The question is which biaxial strain in the (0001) plane brings the density of SiGe2Sn (R3m) to 4.468 g/cm³, within 0.009 g/cm³. Each run uses PBE in CP2K 2026.2. The search is limited to runs at 0, +0.8, +1.6 and +2.4 %.

Run one: +0.8 %, with 4.585 g/cm³. Because stretching a crystal usually lowers its density, a value that is too high points to +1.6 %. That setting gives 4.526 g/cm³. A straight line through the last two runs reaches the target at about +2.39 %. The nearest available setting, +2.4 %, gives 4.469 g/cm³. That is close enough to 4.468 g/cm³, within tolerance, so no further run is made.